Question: which pressure brings the lattice parameter c of GaAg2 (P-62m) to 2.8894 Å, within 0.0030 Å? We use PBEsol calculations in VASP 6.6.1 to find out. Pick the setting from this list: 0, 1.5, 3 and 6 GPa. Other values cannot be run.

First we calculate at 0 GPa. This gives 2.9042 Å. So far the result is too high. We use a known fact here: pressure usually shortens the lattice parameters. This points to 1.5 GPa, which gives 2.8898 Å. That meets the target of 2.8894 Å. No more runs are needed.